Which of 11 crystals that contain phosphorus has a minimum direct gap of 0.395 eV, within 0.050 eV? Candidates were calculated one after another with PBE+D3(BJ) in CP2K.

Values of the formation energy from earlier calculations are available for all candidates and are collected in the table below.

| candidate | structure | formation energy (eV/atom) |
|---|---|---|
| GaB4P5 | Cm | -0.3494 |
| LiPH2O2 | C2/m | -1.3845 |
| P2Se3 | P2_1/c | 0.0980 |
| P2Te3 | Pnma | 0.1914 |
| InP | zinc blende | -0.2302 |
| AlGa2P3 | P6_3mc | -0.4995 |
| Al4SbAs2P | Cm | -0.3447 |
| Al3As2P | I-4m2 | -0.4918 |
| CaCd2P2 | P-3m1 | -0.5887 |
| Al4As3P | P-4m2 | -0.4762 |
| Ga4As3P | I-42m | -0.3455 |

For crystals that contain phosphorus, earlier results indicate that the minimum direct gap is mostly smaller where the formation energy is higher. This served as a guide in the search.

For Al4As3P, the first candidate, the calculated minimum direct gap is 1.515 eV.

Next, InP was chosen for its higher formation energy of -0.2302 eV/atom, since the previous value was too high. It yields 0.548 eV.

Being too high, the value calls for a higher formation energy. For P2Se3, with 0.0980 eV/atom, the result is 0.818 eV.

This step, to P2Se3, went against the rule of thumb, indicating that the formation energy alone does not decide. The search was continued. With the value above the target, we turned to P2Te3, whose formation energy is higher at 0.1914 eV/atom, giving 0.373 eV.

This crystal is therefore the one sought, and the search ended after four runs.